At which strain along [001] under uniaxial stress does the minimum direct gap of ZnCd3S4 (Cm) come to 1.215 eV, within 0.004 eV? We answer this with calculations using PBEsol in VASP. The settings available for the runs were 0, +1, +2 and +3 %, and no others.

We start at +2 %, which gives 1.162 eV. Since the value is too low and one run leaves the direction open, we add a run at +3 %, giving 1.131 eV. A linear estimate from the last two runs puts the target near +0.3 %, so we run at 0 %, the closest setting available, and get 1.214 eV. The result is within the tolerance, so the search is complete after three runs in total.